Matching a required band gap among crystals that contain indium

Of 11 crystals that contain indium, one is sought whose band gap comes to 2.357 eV, within 0.100 eV. Each candidate is calculated in turn with LDA in Quantum ESPRESSO. The crystal structures were relaxed with PBEsol beforehand.

Known values of the mean atomic mass for all candidates:

| candidate | structure | mean atomic mass (u) |
|---|---|---|
| LiInO | P4/mmm | 45.9 |
| InTlS2 | I4/mcm | 95.8 |
| GaIn2N3 | P-3m1 | 56.9 |
| ScInSi2O7 | C2/m | 29.8 |
| AlGa2In2Sb5 | R3m | 100.5 |
| Ti2InN | P6_3/mmc | 56.1 |
| TaInN2 | P3m1 | 80.9 |
| CrIn2O6 | P-31m | 42.0 |
| ScAlIn2N4 | Pm | 44.7 |
| GaIn2As3 | Cmcm | 87.4 |
| Al3InNi4 | Im-3m | 53.8 |

The search is guided by a trend seen in earlier results for crystals that contain indium: where the mean atomic mass is higher, the band gap is mostly smaller.

The search starts with ScInSi2O7, which gives 3.496 eV. This is too high, so the next candidate has a higher mean atomic mass: Al3InNi4, at 53.8 u. It gives 0.000 eV. By a linear estimate, the target lies at a mean atomic mass of about 37.6 u. The next candidate is CrIn2O6, nearest at 42.0 u, with a result of 0.495 eV. No untried candidate has a mean atomic mass between 29.8 u and 42.0 u, the range in which the results and the search rule place the wanted crystal. The search therefore stops without a find. Of the crystals computed, ScInSi2O7 came closest, at 3.496 eV.